Among 14 crystals that contain rhodium, the aim is to find one whose formation energy is -1.347 eV/atom, within 0.050 eV/atom. Each candidate is calculated in turn with LDA using SIESTA.

For each candidate, the mean nearest-neighbour distance is already known from earlier calculations:

```
candidate   structure  mean nearest-neighbour distance (Å)
CuRh2Se4       spinel                                2.403
NiCuRh4S8       F-43m                                2.231
NiRhAs2Se6         C2                                2.439
CuRh2Te4       spinel                                2.569
Co5Rh            C2/m                                2.410
BaRh2B2        I4/mmm                                2.346
Al4CuRh          C2/m                                2.587
ZnRh2O4        spinel                                1.990
CuRh2S4        spinel                                2.272
TiRh7           Fm-3m                                2.665
CoRhSb2O6        P4mm                                1.985
NbCo2Rh        P4/mmm                                2.577
Rh2Ru            Immm                                2.631
Rh3Pb2S2         R-3m                                2.458
```

Among crystals that contain rhodium, a larger mean nearest-neighbour distance has mostly gone with a higher formation energy in earlier results, and the search uses this as a guide. The calculation for NbCo2Rh, the first candidate, gives -0.333 eV/atom. To bring the value down, a crystal with a smaller mean nearest-neighbour distance is chosen: ZnRh2O4, at 1.990 Å. It gives -1.374 eV/atom. This is the crystal the search was looking for, found after two runs.